Using PBEsol in GPAW 26.7.0 with local orbitals, we calculate the minimum direct gap of 12 crystals of three elements one by one until we find a value within 0.100 eV of 1.113 eV. Keep in mind that the geometries come from an earlier relaxation with PBE.

The mean atomic mass is already known for every candidate and is listed below.

```
candidate  structure  mean atomic mass (u)
ZnBeO2          P3m1                 26.60
Ge2TeSe         R-3m                 87.96
GaIn3O6           R3                 51.02
AlGa2As3       I-4m2                 65.20
NbPO5         P4/nmm                 29.12
HfAg4S4        I-42m                 82.02
Ga5SbP4         Imm2                 59.43
Si2N2O        Cmc2_1                 20.04
Pb2SeS        P4/mmm                131.36
SrBeS4        P2_1/c                 37.48
Si2GeC3       P6_3mc                 27.47
ZrSi2C3       P6_3mc                 30.57
```

In earlier results for crystals of three elements, candidates with a higher mean atomic mass mostly showed a smaller minimum direct gap. That trend guides the selection here. Starting with AlGa2As3, we obtain 0.604 eV. To bring the value up toward the target, we try a lower mean atomic mass. Ga5SbP4, at 59.43 u, gives 0.484 eV. Ga5SbP4 went the wrong way, contrary to the rule of thumb. Clearly the mean atomic mass does not decide everything here, and we carry on. Since the value is too low, the next choice is GaIn3O6, whose mean atomic mass of 51.02 u is lower. It yields 1.113 eV. This crystal meets the target of 1.113 eV within the tolerance, so it is the one we were looking for, found after three runs.